The question in this section is which of 8 crystals of space group P2/m has a formation energy of -1.38 eV/atom, to within 0.04 eV/atom. The formation energy was calculated one candidate at a time with PBE+D3(BJ) in VASP 6.6.1.

The following table shows the mean nearest-neighbour distance of each candidate, which was obtained in earlier calculations.

| candidate | mean nearest-neighbour distance (Å) |
|---|---|
| Pt2TeSe3 | 2.555 |
| HfSnS4 | 2.547 |
| MnPbI2Cl2 | 2.744 |
| HfTiS4 | 2.449 |
| HfSnTe4 | 2.888 |
| ZrTiSn2Se8 | 2.648 |
| ZrHf2SnTe8 | 2.886 |
| ZrHf2SnSe8 | 2.683 |

The choice of candidates was guided by earlier results for crystals of space group P2/m, in which a larger mean nearest-neighbour distance is mostly accompanied by a higher formation energy.

The calculation for HfSnTe4, the first candidate, gives -0.43 eV/atom.

The value is above the target, so the next candidate has a smaller mean nearest-neighbour distance. This is HfSnS4 (2.547 Å), which gives -1.05 eV/atom.

As this is too high, a crystal with a smaller mean nearest-neighbour distance was needed, and HfTiS4, at 2.449 Å, gives -1.53 eV/atom.

The search therefore ended without a match. On the basis of the results so far and the rule guiding the search, the crystal being sought should have a mean nearest-neighbour distance between 2.449 Å and 2.547 Å, yet none of the untried candidates falls within that range. The closest result was that of HfTiS4, at -1.53 eV/atom.